Here is how I searched 12 crystals of space group I-4 for a band gap of 4.53 eV, to within 0.30 eV. Each candidate was calculated separately with mBJ in VASP 6.6.1. The atomic positions and cells were taken from a prior PBEsol relaxation.

I already had the mean atomic mass for all of them:

```
candidate   mean atomic mass (u)
SiSnS4                     45.84
LiGeBO4                    22.05
InCdSbS4                   68.18
HfSiGeSnO8                 43.83
TlCuSn2P4                  78.66
ZnIn2Se4                   87.27
AlNO4                      17.50
AlPO4                      20.33
AlAsO4                     27.65
GaInHgTe4                 127.93
MgCu2GeTe4                 91.80
AlGa4As5                   68.05
```

From what we already know about crystals of space group I-4, a smaller band gap usually comes with a higher mean atomic mass. That guided the next pick. The first candidate was GaInHgTe4. Its band gap is 1.31 eV. Too low. Next I took ZnIn2Se4, whose mean atomic mass is lower (87.27 u), and got 1.97 eV. As the last result was too low, the search moved to a lower mean atomic mass and took AlGa4As5 (68.05 u), giving 1.81 eV. With AlGa4As5 I ended up further from the target, which the rule of thumb didn't predict. Other factors besides mean atomic mass must matter. I kept going. As the last result was too low, the search moved to a lower mean atomic mass and took HfSiGeSnO8 (43.83 u), giving 4.48 eV. So this is the crystal I was looking for, and I stopped after four runs.